**Picking a crystal by its surface energy among films that contain copper**

Out of 10 films that contain copper, we want the one with a surface energy of 0.41 J/m², within 0.06 J/m². Candidates are calculated in turn with PBEsol, using VASP. Earlier calculations provide the mean nearest-neighbour distance for every candidate, listed in the following table.

```
candidate,crystal structure,film,mean nearest-neighbour distance (Å)
MgCuSe2(100),Pmn2_1,6.0 Å,2.380
MgCuAs(001),P4/nmm,6.2 Å,2.640
NaCu4S4(11-20),P-3m1,7.5 Å,2.240
ZnNi2Cu(110),Heusler,8.0 Å,2.417
MgCu3(11-20),R-3m,6.8 Å,2.477
LiCuBr2(100),Pmn2_1,6.0 Å,2.403
CuAuSn2(010),Imm2,15.8 Å,2.631
MnAlCdCu(110),P4mm,8.0 Å,2.564
Cu2SiSeS2(010),Imm2,16.5 Å,2.186
NiCu6(100),C2/m,8.3 Å,2.449
```

The choice follows a trend seen for films that contain copper. Earlier results show that a larger mean nearest-neighbour distance mostly comes with a higher surface energy. For MnAlCdCu(110), the first candidate, the surface energy is 1.46 J/m². Above the target, so a smaller mean nearest-neighbour distance is next: MgCuSe2(100) with 2.380 Å. Result: 0.45 J/m². So this crystal is the one we were looking for.